## Finding the share of Sn replaced by In that gives SnO (P4/nmm) a chosen lattice parameter c

We want to know at which share of Sn replaced by In the lattice parameter c of SnO (P4/nmm) comes to 4.643 Å, allowing a deviation of 0.006 Å. Calculations with r2SCAN+D3(BJ) in VASP give the answer. The set of allowed settings is limited to 0, 6.25, 12.5 and 25 %.

A first calculation at 12.5 % yields 4.709 Å.

This is too high, and a single run does not show which way to go. So a second run is made at 6.25 %. It gives 4.740 Å.

If we draw a straight line through the last two results, it meets the target at roughly 25.8 %. We use the closest setting, 25 %, and obtain 4.647 Å.

With this result close enough to 4.643 Å, the search ends after three runs.